Calculations with PBEsol in VASP 6.6.1 were used to find the thickness of a film with (10-10) faces at which the electron affinity of CdS (wurtzite) is 4.31 eV, within 0.04 eV. There are no runs outside 3.6, 7.2, 10.7 and 14.3 Å, so intermediate settings cannot be checked.

Starting at 14.3 Å gives 4.58 eV.

Result of the first run is too high, and it was taken at the outermost setting. The search therefore continues on the only side left, with 7.2 Å, giving 4.32 eV. The target was 4.31 eV, and this result is within the tolerance, which ends the search.